Calculations with r2SCAN+D4 in VASP 6.6.1 are used to find the pressure at which the lattice parameter c of BiSbTe3 (P2/m) equals 10.72 Å to within 0.02 Å. The search is confined to 0, 0.5, 1 and 1.5 GPa, since runs are possible at these settings only.

A first run at 1.5 GPa gives a value of 10.48 Å.
Status: the value is too low. It is known that pressure usually shortens the lattice parameters. Setting 1 GPa lies on the side this indicates, and its result is 10.56 Å.
A straight line through the last two runs reaches the target at about 0.00 GPa. The nearest available setting, 0 GPa, gives 10.77 Å.
With the target bracketed by 0 GPa and 1 GPa, the intermediate setting 0.5 GPa is chosen. It gives 10.65 Å.
Outcome: no setting found. The results for the neighbouring settings 0 GPa and 0.5 GPa enclose the target, 10.72 Å, but each lies outside the tolerance. Of the two, 0 GPa comes closest with 10.77 Å, and interpolating linearly gives the target at roughly 0.21 GPa.